We want the share of Si replaced by Ge at which NaGaSi2O6 (C2/c) has a density of 4.0 g/cm³, to within 0.1 g/cm³, and we find it with MACE-MPA-0 calculations in MACE. Results can be obtained for 0, 25, 50, 75 and 100 % and nothing in between.

To begin with, a run at 0 % gives 3.7 g/cm³. The opening run sat at one end of the range of settings, and its value was too low. With only one direction left to explore, we move to 50 %, which produces 4.2 g/cm³. A straight line through the last two runs reaches the target at about 30 %. The nearest available setting is 25 %, which gives 4.0 g/cm³. This meets the target of 4.0 g/cm³ within the tolerance, so no further runs are needed. In all, the search took three runs.